The task is to find the share of Al replaced by Ga at which LiAlO2 (P3m1) has a volume per atom of 10.192 Å³, within 0.050 Å³. I use PBEsol in GPAW for the calculations. Runs are available at 0, 33.3, 66.7 and 100 % and at no other setting.

My first run, at 33.3 %, gives 10.525 Å³. Too high, but from one point I do not know which way to move. A second run at 66.7 % gives 10.861 Å³.

By a straight line through the two most recent points, the target lies at about 0 %. At 0 %, the closest setting I can use, I get 10.212 Å³. This is within the tolerance of the target, so I stop here after three runs.

The table below lists all the runs I have just described, in the order in which I made them.

| share replaced (%) | volume per atom (Å³) |
|---|---|
| 33.3 | 10.525 |
| 66.7 | 10.861 |
| 0 | 10.212 |